I looked for a crystal among 14 films that contain oxygen whose ionisation energy is 8.63 eV, allowing 0.20 eV either way, using HSE06 in VASP on one candidate at a time. The geometries come from an earlier relaxation with PBEsol.

Below is the band gap of each candidate, taken from earlier calculations.

```
candidate       crystal structure                     film  band gap (eV)
AlPO4(001)                   P2_1                    4.5 Å            7.4
LaTaSi2O8(100)              I-4m2                   10.3 Å            4.6
MgZn3O4(11-20)               P3m1                    8.1 Å            3.3
CuScO2(11-20)                   –  10 Å, Sc at the surface            3.5
MgGeO3(100)                  C2/m                   18.5 Å            4.6
ScAl2InO6(010)             P2_1/c                    7.7 Å            4.0
La2O3(001)                  P-3m1                   12.1 Å            5.3
LiGaO2(001)              I4_1/amd                    6.4 Å            3.0
ZrGeO4(001)                I4_1/a                   10.5 Å            5.7
TiSiO4(110)                  Imm2                    4.9 Å            1.7
HfO2(001)                  P2_1/c                   10.3 Å            5.3
TiGe2O6(001)                   C2                    5.8 Å            4.2
La2YCu3O6(110)               C2/m                   10.8 Å            3.6
V2O5(010)                    Pmmn                   11.5 Å            2.6
```

For films that contain oxygen, earlier results suggest that the ionisation energy is mostly higher when the band gap is larger. I pick the next candidate with this in mind.

The first run, on V2O5(010), gives 7.63 eV. Too low, so I move to a larger band gap and pick La2YCu3O6(110) (3.6 eV). The result is 4.91 eV. Against the rule of thumb, La2YCu3O6(110) takes the value further from the target. So the band gap is not the only factor, and the search continues. To bring the value up I go to a larger band gap: AlPO4(001) at 7.4 eV gives 9.63 eV. That is too high, so I take a crystal with a smaller band gap: ZrGeO4(001), with 5.7 eV. It gives 8.73 eV. So this is the one, found after four runs.